### Searching crystals of two elements for a target elastic constant C12

This search asks which of 12 crystals of two elements reaches an elastic constant C12 of 50.1 GPa, within 2.0 GPa. The elastic constant C12 is computed for a single candidate at each step, with PBEsol in ABINIT.

The table below lists the mean nearest-neighbour distance for every candidate, taken from earlier calculations.

| candidate | mean nearest-neighbour distance (Å) |
|---|---|
| AlSb (zinc blende) | 2.6672 |
| GaP (wurtzite) | 2.3537 |
| ScSb (rock salt) | 2.9028 |
| BP (wurtzite) | 1.9542 |
| Li2Se (antifluorite) | 2.5775 |
| InP (wurtzite) | 2.5434 |
| SnTe (rock salt) | 3.1435 |
| HgSe (zinc blende) | 2.6597 |
| AlP (wurtzite) | 2.3687 |
| RbH (rock salt) | 2.9632 |
| MgSe (wurtzite) | 2.5699 |
| CsAu (CsCl type) | 3.6138 |

Earlier results give us a hint for crystals of two elements. Those whose mean nearest-neighbour distance is larger mostly have an elastic constant C12 that is lower, so we pick candidates with that in mind. The first candidate is CsAu, with an elastic constant C12 of 11.6 GPa. That is too low, so the next candidate should have a smaller mean nearest-neighbour distance: RbH, with 2.9632 Å. It gives 4.6 GPa. The rule of thumb does not hold for RbH, whose result moved away from the target. Other factors besides the mean nearest-neighbour distance matter, so we carry on. Since the result is below the target, we pick a crystal with a smaller mean nearest-neighbour distance, namely BP (1.9542 Å). It gives 63.2 GPa. The last two results, joined by a straight line, call for a mean nearest-neighbour distance of about 2.1798 Å. We take GaP, the nearest remaining match at 2.3537 Å, and get 53.7 GPa. A straight line through the last two results puts the target at a mean nearest-neighbour distance of about 2.5051 Å. Of the crystals left, InP comes nearest, at 2.5434 Å, and gives 48.9 GPa. With this result within the tolerance, we have found our crystal after five runs in total.